The question is which of 10 crystals of space group I-4m2 has a shear modulus of 35 GPa, within 2 GPa. We calculate the shear modulus for one candidate at a time, with SevenNet-l3i5 in SevenNet. The table below lists the formation energy of each candidate, known from earlier calculations.

```
candidate   formation energy (eV/atom)
HfCoNiSi2                        −0.77
Sc2AsPO8                         −2.56
Be4HgTe5                         −0.32
SrCoNiAs2                        −0.64
BeHg2Te2Se                       −0.23
HfVNiSi2                         −0.60
ZrSi2SnO8                        −2.57
Si2Ge3Sn                          0.04
Ta2Mo2CN                         −0.42
AlCuRu2                          −0.14
```

The choice is guided by earlier results for crystals of space group I-4m2. In those, crystals with a higher formation energy mostly show a lower shear modulus. We begin with HfCoNiSi2. Result: 52 GPa. The result is above the target. We therefore choose a candidate with a higher formation energy, namely AlCuRu2 (−0.14 eV/atom), and obtain 34 GPa. That meets the target of 35 GPa, so the search stops with this crystal.